## Lattice parameter a of CaSe (rock salt) as a function of pressure

We look for the pressure at which CaSe (rock salt) has a lattice parameter a of 5.84 Å, within 0.01 Å. The runs use PBEsol in Quantum ESPRESSO. Only the following settings are available for calculation: 0, 1, 2 and 4 GPa.

The search begins at 0 GPa, where the value is 5.87 Å. With the value too high, the next setting is chosen on the side indicated by physics: pressure usually shortens the lattice parameters. This gives 2 GPa, with the result 5.80 Å. A line through the last two points meets the target at about 0.9 GPa. The run at 1 GPa, the nearest setting, yields 5.83 Å. The deviation from the target 5.84 Å is within the tolerance. The search ends here.

The runs described above are listed below in the order in which they were made.

<table>
<tr><th>pressure (GPa)</th><th>a (Å)</th></tr>
<tr><td>0</td><td>5.87</td></tr>
<tr><td>2</td><td>5.80</td></tr>
<tr><td>1</td><td>5.83</td></tr>
</table>